This entry looks for the biaxial strain in the (0001) plane at which Ti (hcp) has a strain normal to the plane of -1.32 %, within 0.10 %. The runs use WC in SIESTA 5.4.2. Only -1.6, -0.8, +0.8 and +1.6 % can be used as settings.

The first calculation is done at -0.8 %. It gives 0.69 %. The value so far is too high. It is known that a crystal that is stretched in a plane usually gets thinner across it. The next setting is therefore +0.8 %. It gives -0.67 %.

By a straight line through the last two results, the target lies at about +1.56 %. +1.6 % is the nearest setting that can be used. It gives -1.30 %. This is within the tolerance of the target. The search ends.